# Screening films with (0001) faces for a chosen electron affinity

Out of 9 films with (0001) faces, we wanted the one whose electron affinity is 4.871 eV, give or take 0.200 eV. Each candidate was calculated in turn with r2SCAN+rVV10, using VASP. The structures were not relaxed with the same method. That step had been done with PBE beforehand. Previous calculations provide the band gap of all candidates, as follows:

| candidate | crystal structure | film | band gap (eV) |
|---|---|---|---|
| SiSn(0001) | P-6m2 | 14.1 Å, H-capped | 0.43 |
| SnO2(0001) | P3_221 | 10.6 Å | 2.12 |
| Si15Sb2N18(0001) | – | 7 Å, Sb at the surface | 1.70 |
| In2S3(0001) | R-3c | 11.9 Å | 1.23 |
| La2O3(0001) | P-3m1 | 6.2 Å | 4.36 |
| Al2O3(0001) | R-3c | 13.1 Å | 5.48 |
| MgSiO3(0001) | R-3 | 9.1 Å | 4.70 |
| Si3N4(0001) | P6_3/m | 7.3 Å | 2.27 |
| SiO2(0001) | P3_221 | 5.5 Å | 3.90 |

The choice is guided by earlier results for films with (0001) faces: in those, a larger band gap mostly came with a smaller electron affinity. For the first run I took SnO2(0001), and the result is 5.708 eV. Too high, so the next choice is a crystal whose band gap is larger. That is SiO2(0001), at 3.90 eV, and it comes out at 4.784 eV. That is close enough to 4.871 eV, so the search stops with this crystal.